# Search over biaxial strain in the (0001) plane for the strain normal to the plane of B7P3N4 (R3m)

Goal: find the biaxial strain in the (0001) plane at which the strain normal to the plane of B7P3N4 (R3m) reaches -0.22 %, within 0.05 %. Calculated with GFN1-xTB in tblite 0.8.0. Settings are limited to -1.5, -0.75, +0.75 and +1.5 %. Other values cannot be run.

Started at -1.5 %. Result: 0.50 %. Value too high at this point. A crystal that is stretched in a plane usually gets thinner across it, so we try -0.75 % next. The run gives 0.25 %. A line through the last two points hits the target near +0.66 %. Closest option is +0.75 %. Got -0.24 %. This meets the target of -0.22 %. Done after three runs.